Tuning the volume per atom of NaCu4S4 (P-3m1) by share of S replaced by Se

This study addressed the share of S replaced by Se required for a volume per atom of 17.06 Å³ in NaCu4S4 (P-3m1), within 0.10 Å³. The volume per atom was calculated with PET-OMat-S using UPET 0.3.1. Only the settings 0, 25, 50, 75 and 100 % were available for the calculations.

The search began at 100 %, which gave 19.81 Å³.

An extreme setting was used first, and its result was too high. This left settings on one side only. Of these, 50 % was calculated next, with a result of 18.34 Å³.

A straight line through the last two runs reached the target at about 6 %. The nearest available setting, 0 %, gave 17.07 Å³.

The target of 17.06 Å³ was thus met within the tolerance, and no further runs were made.